Which of 14 crystals of three elements has a longitudinal speed of sound of 5.14 km/s? A deviation of up to 0.06 km/s is accepted. The longitudinal speed of sound is computed with EAM in LAMMPS, for one crystal after another. Each candidate has a mean nearest-neighbour distance from earlier calculations. These values are collected in the following table.

```
candidate,mean nearest-neighbour distance (Å)
Co4AgPd3 (R-3m),2.6582
NiCu2Au (P2/m),2.6025
ZrW2Mo (P2/m),2.7456
CoNiCu (I4mm),2.4926
Fe2CoNi (Pmm2),2.5103
Co2Ni2Ag (R-3m),2.5099
Co5CuAg6 (P3m1),2.6349
TiAlAg (P3m1),2.8943
Co3Ni4Cu (P3m1),2.4979
Co2Ni3Cu2 (Cm),2.4864
Cu2AgPt (P2),2.6423
Co3AgW2 (R-3m),2.5837
FeCo2Pd (P4mm),2.5121
Co3Ni2Ag (P-3m1),2.5124
```

The choice of candidates is guided by earlier results for crystals of three elements. In these, the longitudinal speed of sound is mostly lower when the mean nearest-neighbour distance is larger.

1. Candidate one is TiAlAg. It yields 4.46 km/s.
2. Since the value is too low, the next crystal needs a smaller mean nearest-neighbour distance. Co4AgPd3 has a mean nearest-neighbour distance of 2.6582 Å. Its calculated value is 5.11 km/s.

The target of 5.14 km/s is met by this crystal. The search stops after two runs.